Which of 14 crystals that contain bromine has a maximum zone-centre phonon frequency without LO shift of 462.7 cm⁻¹, to within 10.0 cm⁻¹? The maximum zone-centre phonon frequency without LO shift is calculated for one candidate at a time, with PET-OMAD-S in UPET 0.3.1. For each candidate the mean nearest-neighbour distance is known from earlier work, and the values are shown below.

| candidate | structure | mean nearest-neighbour distance (Å) |
|---|---|---|
| SrLi4Se2Br2 | P4/mmm | 2.6099 |
| Cs3I2Br | P4/mmm | 3.8013 |
| Cs2Ba2BrCl5 | Cmmm | 3.0883 |
| K3BrCl2 | I4/mmm | 3.1277 |
| K3I2Br | P4/mmm | 3.5645 |
| Tl2Ge2Br3Cl3 | P-4m2 | 2.8194 |
| Na4TlBrCl4 | R-3m | 2.8709 |
| AlSnBrN2 | I-4m2 | 2.0324 |
| Cs2Cu2Br3Cl3 | Fmm2 | 2.5288 |
| Tl3I2Br | P4/mmm | 3.4965 |
| CsBr | CsCl type | 3.6702 |
| RbPbI2Br | P4/mmm | 3.2734 |
| NaYAsBr | R3m | 2.8793 |
| MgSn2Br6 | P-31m | 2.7495 |

Among crystals that contain bromine, a larger mean nearest-neighbour distance has mostly gone with a lower maximum zone-centre phonon frequency without LO shift in earlier results. This helps us decide which candidate to try.

The search begins with Tl3I2Br, for which the result is 92.8 cm⁻¹. To bring the value up, we pick a crystal with a smaller mean nearest-neighbour distance: SrLi4Se2Br2, at 2.6099 Å. This gives 458.9 cm⁻¹. This crystal meets the requirement, so no further candidates need to be checked.